Using PBEsol in SIESTA, I searched for the strain along [010] under uniaxial stress that brings the mean nearest-neighbour distance of CdSnSbBr (Pmmn) to 3.0332 Å, within 0.0004 Å. The available settings are -1.5, -0.75, 0, +0.75 and +1.5 %. No runs are possible between or beyond these values.

At 0 %, the first run gave 3.0313 Å. At this point the result was too low. It is known that stretching a crystal usually moves its atoms apart, and that told me which side to search on. The next setting was +1.5 %, with a result of 3.0352 Å.

Drawing a straight line through the last two results, I expected the target near +0.73 %. The closest setting I could use was +0.75 %, which gave 3.0330 Å. Since this lies within the tolerance, no further runs were needed. The search took three runs in total.

The table below lists every run described above, in the order in which I made them.

| strain (%) | mean nearest-neighbour distance (Å) |
|---|---|
| 0 | 3.0313 |
| 1.5 | 3.0352 |
| 0.75 | 3.0330 |